This entry identifies which of 11 crystals that contain indium has a transverse speed of sound of 1.966 km/s, within 0.070 km/s. It calculates the transverse speed of sound for one candidate at a time with AM05 in VASP.

For each candidate, the mean nearest-neighbour distance is already known from earlier calculations:

<table>
<tr><th>candidate</th><th>mean nearest-neighbour distance (Å)</th></tr>
<tr><td>InIr3 (Cu3Au type)</td><td>2.7791</td></tr>
<tr><td>InN (zinc blende)</td><td>2.1613</td></tr>
<tr><td>In2Pd (P4/mmm)</td><td>2.8046</td></tr>
<tr><td>InN (rock salt)</td><td>2.3233</td></tr>
<tr><td>In2Ir (P4/mmm)</td><td>2.7818</td></tr>
<tr><td>GaInCu2O4 (P-3m1)</td><td>1.9011</td></tr>
<tr><td>In4Sb3P (P-43m)</td><td>2.6904</td></tr>
<tr><td>InAlN2 (P-4m2)</td><td>1.9758</td></tr>
<tr><td>ScIn3 (Cu3Au type)</td><td>3.1520</td></tr>
<tr><td>InAu2 (I4/mmm)</td><td>2.8211</td></tr>
<tr><td>In3Sb2P (Imm2)</td><td>2.6502</td></tr>
</table>

Earlier results for crystals that contain indium show that those with a larger mean nearest-neighbour distance mostly have a lower transverse speed of sound. This guides the choice of candidates.

The first result, for InN (zinc blende), is 2.796 km/s.

Since the value lies above the target, the search picks In3Sb2P, whose mean nearest-neighbour distance of 2.6502 Å is larger. It gives 2.100 km/s.

A linear estimate from the last two results places the target near a mean nearest-neighbour distance of 2.7443 Å. The closest candidate left is InIr3, at 2.7791 Å, which yields 2.283 km/s.

Against the rule of thumb, InIr3 lands further from the target. The mean nearest-neighbour distance is not all that counts. Since the value lies above the target, the search picks InAu2, whose mean nearest-neighbour distance of 2.8211 Å is larger. It gives 1.117 km/s.

The result falls short of the target. The search moves to a smaller mean nearest-neighbour distance and takes In2Ir (2.7818 Å), which gives 2.015 km/s.

This matches the target of 1.966 km/s, and the search ends after five runs.